# Picking a crystal by net spin moment per atom from among crystals of space group F-43m that contain cobalt

Let's find a crystal among 15 crystals of space group F-43m that contain cobalt whose net spin moment per atom is 1.741 μB, within 0.050 μB. We run VASP 6.6.1 with r2SCAN on one candidate at a time. One thing to keep in mind is that the structures were relaxed with PBEsol before these calculations were done. The table below lists the density of states near the Fermi level for each candidate, taken from earlier calculations.

| candidate | DOS within 0.2 eV of the Fermi level (states/eV per atom) |
|---|---|
| Mn2CoGe | 1.18 |
| MnGaFeCo | 1.02 |
| CrFeCoGe | 0.53 |
| MnInFeCo | 1.03 |
| AlCo4W | 0.98 |
| CoNi2Pd | 0.82 |
| MnFeCoSn | 1.03 |
| MnCoRuSi | 0.44 |
| VAlFeCo | 0.53 |
| CoNi2Ru | 0.87 |
| FeCoNi2 | 0.96 |
| MnCoNi2 | 0.91 |
| TiCo4W | 0.72 |
| AlCoNiRu | 0.70 |
| TaCoNiRu | 0.94 |

Earlier results give a useful rule for crystals of space group F-43m that contain cobalt: where the density of states near the Fermi level is higher, the net spin moment per atom is mostly larger as well. We let this guide the choice.

Starting with TiCo4W, the net spin moment per atom is 1.084 μB. With the value below the target, MnGaFeCo is tried next for its higher density of states near the Fermi level of 1.02 states/eV per atom. The result is 1.468 μB. This is below the target. The next crystal is Mn2CoGe, whose density of states near the Fermi level of 1.18 states/eV per atom is higher. It gives 1.780 μB. This is the crystal we were looking for, so the search ends here.